Using GPAW with GLLB-SC, we calculate the minimum direct gap of 14 crystals of three elements, one at a time, until one reaches 1.569 eV within 0.300 eV. The geometries used here come from earlier relaxations with r2SCAN. The mean atomic mass is already known for each candidate and is listed below.

| candidate | structure | mean atomic mass (u) |
|---|---|---|
| SrCa2Sb2 | P-3m1 | 82.3 |
| MgCdS2 | R-3m | 50.2 |
| Cs2TiF6 | P-3m1 | 47.5 |
| SiGeO4 | Imm2 | 27.5 |
| Pb2SeS | P4/nmm | 131.4 |
| CdZnS2 | R3m | 60.5 |
| Na4Br3Cl | Pm-3m | 45.9 |
| K3InF6 | Fm-3m | 34.6 |
| Ga2PbTe4 | Cccm | 122.4 |
| CsTaS3 | P6_3mc | 82.0 |
| BiSeI | Pnma | 138.3 |
| In2CdTe4 | I-4 | 121.8 |
| MgCd2S3 | Cmc2_1 | 57.6 |
| CaGa2Se4 | I-4 | 70.8 |

Among crystals of three elements, a higher mean atomic mass has mostly gone with a smaller minimum direct gap in earlier results. We use this to pick candidates.

1. Our first calculation, for SrCa2Sb2, yields 3.062 eV.
2. The value is above the target. The next candidate should have a higher mean atomic mass. In2CdTe4 has 121.8 u, and it gives 1.647 eV.

This crystal is the one we were looking for, and the search ends here after two runs.